Finding the right elastic constant C11 among crystals of three elements

We want a crystal with an elastic constant C11 of 343 GPa, within 10 GPa, from a list of 15 crystals of three elements. Method: PET-OMat-S, program: UPET 0.3.1, one candidate per run.

For a start, here is the volume per atom of each candidate from earlier calculations.

| candidate | structure | volume per atom (Å³) |
|---|---|---|
| Al2Co2Ag | R-3m | 13.877 |
| TiTaO4 | P-42_1m | 11.491 |
| Ru4BiP | P4mm | 16.331 |
| ZrNbO4 | P-4m2 | 11.282 |
| NbMnP2 | P-3m1 | 14.725 |
| ZnSiN2 | R-3m | 8.794 |
| Al3Cu2Ag | P4/mmm | 14.498 |
| LaMg2Zn2 | I4/mmm | 23.164 |
| HfCdBi2 | R-3m | 28.406 |
| CoNiPd2 | P3m1 | 13.289 |
| Li5MgP | P4/mmm | 18.478 |
| Co4Ni3Cu | P-4m2 | 10.923 |
| ScGaN2 | P4/mmm | 10.832 |
| TiAlRh2 | P4/mmm | 14.354 |
| MgIrSb2 | R3m | 29.744 |

Earlier work on crystals of three elements suggests a rule of thumb: where the volume per atom is larger, the elastic constant C11 is mostly lower. We follow it here. First candidate: Li5MgP, with an elastic constant C11 of 55 GPa. Too low, so we chose ZnSiN2, with a smaller volume per atom of 8.794 Å³. It gives 484 GPa. Drawing a straight line through the two latest points suggests a volume per atom near 11.977 Å³. So next is TiTaO4 (11.491 Å³): 265 GPa. Going by a linear estimate, the target sits at a volume per atom of about 10.530 Å³. We ran ScGaN2 (10.832 Å³), the closest left, and got 407 GPa. Since the value exceeds the target, the next candidate is ZrNbO4, whose volume per atom is larger at 11.282 Å³. Its result is 338 GPa. That matches 343 GPa within the tolerance, so this is our crystal.